Which biaxial strain in the (001) plane gives the wanted density for Ba2TaBiO6 (C2/m)

The question was which biaxial strain in the (001) plane brings the density of Ba2TaBiO6 (C2/m) to 8.070 g/cm³, give or take 0.008 g/cm³. I answered it with PET-OMAD-S runs in UPET. Keep in mind that the settings are limited to -1, -0.5, 0, +0.5 and +1 %.

First I tried 0 %. The result was 8.113 g/cm³. The value is too high. From physics, stretching a crystal usually lowers its density. So the next run uses +1 %. The result is 8.032 g/cm³.

A straight line through the last two runs reaches the target at about +0.53 %. The nearest available setting is +0.5 %. It gave 8.073 g/cm³. This lies within the tolerance of the target. The search took three runs.